For Ni2Pd3PtSi3 (Amm2), runs with r2SCAN in VASP 6.6.1 search for the biaxial strain in the (001) plane that brings the volume per atom to 13.18 Å³, within 0.01 Å³. At settings other than -0.75, 0, +0.75 and +1.5 %, no runs can be done.

A first calculation at +1.5 % returns 13.34 Å³. So far the result is too high. Because stretching a crystal usually gives it more volume, the search turns to 0 %. The run there gives 13.18 Å³. The target of 13.18 Å³ is met within the tolerance, and the search is complete after two runs.